Candidates for a target band gap among crystals that contain lanthanum

Objective: identify which of 11 crystals that contain lanthanum has a band gap of 4.39 eV, within 0.20 eV. The band gap is calculated with r2SCAN+D3(BJ) in the unnamed code, one candidate at a time. Formation energy for each candidate, from earlier calculations:

| candidate | structure | formation energy (eV/atom) |
|---|---|---|
| LaScO3 | Pnma | −3.89 |
| LaTe2 | Pa-3 | −1.25 |
| La2AlGaO6 | C2/m | −3.35 |
| LaTi2AgO6 | P4/mmm | −3.04 |
| LaHf2CuO6 | P4/mmm | −3.09 |
| La2ReO5 | P4/n | −3.09 |
| LaBiS2O | P4/nmm | −2.03 |
| LaCuMo2O6 | P4/mmm | −2.05 |
| LaTe2 | P4/nmm | −1.65 |
| LaSbO4 | Pbcn | −2.61 |
| LaAg2 | P6/mmm | −0.27 |

The choice of candidate follows a trend seen in earlier results for crystals that contain lanthanum. There, a higher formation energy mostly comes with a smaller band gap. First run: LaSbO4, giving 3.89 eV. The last value is too low. Moving to a lower formation energy, the next candidate is LaHf2CuO6, with −3.09 eV/atom. It gives 1.24 eV. Contrary to expectation, the result for LaHf2CuO6 moved away from the target. This shows that the formation energy does not account for everything. The search continues from here. To raise the value, a crystal with a lower formation energy is taken: LaScO3, at −3.89 eV/atom. Its result is 4.51 eV. This is the crystal sought, and the search ends.